Finding the biaxial strain in the (001) plane that gives Ga2TeSe (Ima2) a chosen band gap

HSE06 calculations in VASP are used to find the biaxial strain in the (001) plane at which the band gap of Ga2TeSe (Ima2) equals 0.547 eV to within 0.010 eV. Runs are available at -1.5, 0, +1.5 and +3 % and at no other settings.

We begin at 0 % and obtain 0.514 eV. Since the result is below the target and one run gives no direction, we add a run at +3 %, which yields 0.682 eV. With the target between the values at 0 % and +3 %, the next setting is +1.5 %, inside that range, and it yields 0.568 eV. We therefore have to stop without a setting that meets the target. The results for 0 % and +1.5 % bracket the target of 0.547 eV, but both miss the tolerance. +1.5 % comes closest, giving 0.568 eV. A straight line between the two results crosses the target at about +0.9 %.